**Finding the biaxial strain in its plane that gives ReMoS4 (single layer) the wanted mean nearest-neighbour distance**

The goal is a mean nearest-neighbour distance of 2.3974 Å for ReMoS4 (single layer), with a tolerance of 0.0005 Å, and the setting we vary is the biaxial strain in its plane. Each run is a PBE calculation in CP2K. We can only run the calculation at a fixed set of settings, namely -3, -1.5, 0, +1.5 and +3 %.

Our first setting is -1.5 %, and it gives 2.3904 Å. The value so far is too low. We know that stretching a crystal usually moves its atoms apart, so the next setting should lie on the side that corrects this. That points to +1.5 %, which gives 2.3941 Å. A straight line through the last two results hits the target at roughly +4.2 %. The nearest setting to that is +3 %, which gives 2.3976 Å. That is within the tolerance, so the search ends here, after three runs.